The task is to find the strain along [100] under uniaxial stress at which the uniaxial stress of SiGeO4 (P2_1/c) reaches -3.56 GPa, to within 0.40 GPa. Calculations with rigid-ion Morse in LAMMPS 22 Jul 2025 are used to answer it. Only the settings -1, -0.5, +0.5 and +1 % are available for calculation.

The first run, at +0.5 %, gives 1.81 GPa. It is known that more stretching needs more tensile stress. As the present value is too high, the next run uses -1 %, which returns -3.80 GPa. That is close enough to the target, and the search stops at this point.